At which pressure does the mean nearest-neighbour distance of Mo (bcc) reach 2.7160 Å, within 0.0010 Å? We answer this with spline MEAM calculations in LAMMPS. The available runs cover 0, 2, 4, 6 and 8 GPa and no other settings.

Starting from 4 GPa, the calculation returns 2.7285 Å. So far the result is too high. It is known that pressure usually brings the atoms closer together. This points to 8 GPa as the next setting, which yields 2.7155 Å. That meets the target of 2.7160 Å within the tolerance. The search ends after two runs.